## Tuning the mean nearest-neighbour distance of TaN (NiAs type) by biaxial strain in the (0001) plane

The task is to find the biaxial strain in the (0001) plane at which the mean nearest-neighbour distance of TaN (NiAs type) reaches 2.1806 Å, within 0.0020 Å. This is determined by calculations with AM05 in Quantum ESPRESSO 7.5. Settings other than -4.5, -3, -1.5 and 0 % cannot be run.

A first calculation at -3 % yields 2.1932 Å.

The current result is too high. Since stretching a crystal usually moves its atoms apart, the next run uses -4.5 %, on the side this indicates. It gives 2.1805 Å. The deviation from the target is within the tolerance, which ends the search.